To find where the uniaxial stress of ZrCu (CsCl type) comes to 0.64 GPa, within 0.10 GPa, we vary the strain along [110] under uniaxial stress and calculate each setting with PBE in GPAW 26.7.0. Only the settings -1.6, -0.8, +0.8 and +1.6 % are available for calculation.

At +1.6 %, the calculation returns 1.23 GPa.

The value so far is too high. Since more stretching needs more tensile stress, the next run moves to +0.8 %, which gives 0.67 GPa. The value falls inside the tolerance around the target, which ends the search after two runs.